# Screening crystals that contain indium by formation energy

This section searches 11 crystals that contain indium for a formation energy of −1.701 eV/atom within 0.090 eV/atom. Each candidate is calculated in turn with LDA in VASP.

The table below collects the volume per atom of every candidate from earlier calculations.

| candidate | structure | volume per atom (Å³) |
|---|---|---|
| NaInO | P4/mmm | 15.7 |
| Ga4In4Se7S | P3m1 | 25.2 |
| MgIn3 | Cu3Au type | 22.9 |
| Y6AlInN8 | C2/m | 13.1 |
| TaInO4 | P2/c | 11.8 |
| LiGaInPt | F-43m | 15.4 |
| InCuO2 | P6_3/mmc | 13.3 |
| ZrInIr4 | F-43m | 16.4 |
| In2AsP | Pmn2_1 | 26.1 |
| Sc3InN4 | Cmmm | 11.3 |
| TiInO3 | R3c | 11.0 |

Earlier results for crystals that contain indium show that those with a larger volume per atom mostly have a higher formation energy. This guides the choice of candidates.

We begin with LiGaInPt, which gives −0.576 eV/atom. The result is too high. A smaller volume per atom points to TiInO3, with 11.0 Å³, and the calculation gives −2.540 eV/atom. From a linear estimate through the last two results, the target lies at a volume per atom of about 12.9 Å³. The closest remaining crystal, Y6AlInN8 (13.1 Å³), gives −1.699 eV/atom. This crystal is the one the search looks for, so it ends here.